The share of Si replaced by Ga at which TiSi2 (Cmcm) reaches a given lattice parameter b

The runs below search for the share of Si replaced by Ga that gives TiSi2 (Cmcm) a lattice parameter b of 13.365 Å, allowing 0.003 Å either way. They were done with PBEsol in VASP 6.6.1. Calculations exist at 0, 5, 12.5 and 25 %. Settings in between were not run.

At 0 %, the first calculation gives 13.349 Å.

The search started at one end of the available settings. That first value is too low, so the remaining candidates all lie on one side, and 5 % comes next. Its result is 13.363 Å.

This is within the tolerance, and the search ends after two runs.